**Search among crystals of space group R-3m that contain nickel for a wanted density**

This search went through 11 crystals of space group R-3m that contain nickel to find one with a density of 8.87 g/cm³, within 0.30 g/cm³, with the density obtained for each candidate in turn from EAM calculations in LAMMPS 22 Jul 2025.

The known mean atomic mass of each candidate is given below.

| candidate | mean atomic mass (u) |
|---|---|
| FeNi4Au2 | 97.8 |
| Al5Ni2 | 36.0 |
| NiAu | 127.8 |
| Fe2CoNi2 | 57.6 |
| Ni | 58.7 |
| Al3Ni | 34.9 |
| Fe4CoNi2 | 57.1 |
| Co2Ni4Pt | 78.2 |
| FeNi2Pt | 92.1 |
| NiAg | 83.3 |
| NiCu | 61.1 |

The choice of the next candidate followed earlier results for crystals of space group R-3m that contain nickel, in which a higher mean atomic mass was mostly accompanied by a higher density.

First, Co2Ni4Pt was calculated, giving a density of 11.23 g/cm³. The result was above the target, and we moved to a lower mean atomic mass with Ni (58.7 u), which gave 8.95 g/cm³. This was the crystal we had been looking for, and the search ended there.